## Tuning the density of Ti4TaC5 (R-3m) through the strain along [0001] under uniaxial stress

Which strain along [0001] under uniaxial stress puts the density of Ti4TaC5 (R-3m) at 7.079 g/cm³, allowing 0.009 g/cm³ either way? Runs with PBEsol in VASP provide the answer. Runs were possible at a fixed set of values, namely -1.5, 0, +1.5 and +3 %.

The search begins at −1.5 %, which gives 7.140 g/cm³.

The value stands too high at this point. Because stretching a crystal usually lowers its density, the right move is clear. The search goes to 0 %. There it finds 7.082 g/cm³.

That counts as a match for 7.079 g/cm³. The search stops after two runs.